Crystals of space group F-43m screened for a given elastic constant C44

Calculations with PET-MAD-S 1.6+D3(BJ) in UPET 0.3.1 were run one candidate at a time to find which of 10 crystals of space group F-43m had an elastic constant C44 of 78 GPa, within 8 GPa.

For each candidate, the volume per atom was available from previous calculations. These values are listed here.

```
candidate  volume per atom (Å³)
HfSiO4                   22.825
LiZrAlPd                 15.635
HfSi4GeN8                 9.224
LiTiAlPd                 14.139
Si4GePbN8                 9.427
SiGe5N8                   9.493
LiHfAlPd                 15.369
SnSiO4                   22.108
TiSi4GeN8                 8.860
ZrSiO4                   23.098
```

The choice of the next candidate followed earlier results for crystals of space group F-43m, in which a larger volume per atom was mostly accompanied by a lower elastic constant C44.

The first candidate was Si4GePbN8, whose elastic constant C44 came out at 226 GPa.

That was too high, so a crystal with a larger volume per atom came next: SnSiO4, whose volume per atom was 22.108 Å³. It gave 38 GPa.

Because the last result was too low, LiZrAlPd, with a smaller volume per atom of 15.635 Å³, was calculated next and gave 83 GPa.

With this result close enough to 78 GPa, the search among the crystals was complete.